We ask at which strain along [001] under uniaxial stress the volume per atom of ZnS (zinc blende) reaches 18.925 Å³, within 0.010 Å³, and answer with LDA calculations in SIESTA. Runs are available at -3, -1.5, 0, +1.5 and +3 % and at no other setting.

The search begins at 0 %, which gives 18.957 Å³. With the value too high, the study turns to the side that the physics favours, because stretching a crystal usually gives it more volume. It runs -1.5 % and obtains 18.891 Å³. No available setting meets the tolerance. The neighbouring settings -1.5 % and 0 % bracket the target of 18.925 Å³, yet both miss it. Of the two, 0 % comes closest at 18.957 Å³. Linear interpolation places the target at about -0.7 %.